## Finding a crystal with a set defect formation energy among point defects in crystals that contain tin

The aim is to find, among 12 point defects in crystals that contain tin, a crystal with a defect formation energy of 2.71 eV, to within 0.20 eV. Each candidate is calculated in turn with LDA in CP2K.

Known maximum shifts of a host atom from earlier calculations, one per candidate:

| candidate | crystal structure | defect | max. shift of a host atom (Å) |
|---|---|---|---|
| Sn2I3Br | P3m1 | I-on-Br antisite, cell of 24 atoms | 0.1 |
| MgSn3O4 | I4mm | Sn-on-Mg antisite, cell of 32 atoms | 0.0 |
| SnBiSbSe4 | R3m | Sn-on-Bi antisite, cell of 28 atoms | 0.1 |
| TiSnSe4 | P-3m1 | Ti vacancy, cell of 23 atoms | 0.6 |
| Cu2ZnSnS4 | I-4 | Sn vacancy, cell of 31 atoms | 0.2 |
| Si3Sn | P-4m2 | Sn interstitial, cell of 33 atoms | 2.5 |
| Sn2SeS3 | P3m1 | Sn interstitial, cell of 25 atoms | 0.3 |
| ZrSnSe2S2 | P3m1 | Sn vacancy, cell of 23 atoms | 1.1 |
| TiGe2SnO8 | Cmmm | Sn-on-Ge antisite, cell of 24 atoms | 0.1 |
| Si4Ge3Sn | P3m1 | Si vacancy (next to 4 Si), cell of 31 atoms | 1.9 |
| Ge3Sn3Te5S | P1 | S-on-Sn antisite (next to 2 S and 4 Te), cell of 24 atoms | 0.4 |
| SiGe2SnO8 | P2 | O vacancy (site 4 of 4), cell of 23 atoms | 0.3 |

Among point defects in crystals that contain tin, a larger maximum shift of a host atom has mostly gone with a higher defect formation energy in earlier results. This guides which candidate I try next.

1. First, the Sn interstitial in Sn2SeS3: 0.64 eV.
2. That is too low, so I turn to a crystal with a larger maximum shift of a host atom: the Sn vacancy in ZrSnSe2S2, at 1.1 Å. It gives 2.87 eV.

This crystal meets the target, which ends the search after two runs.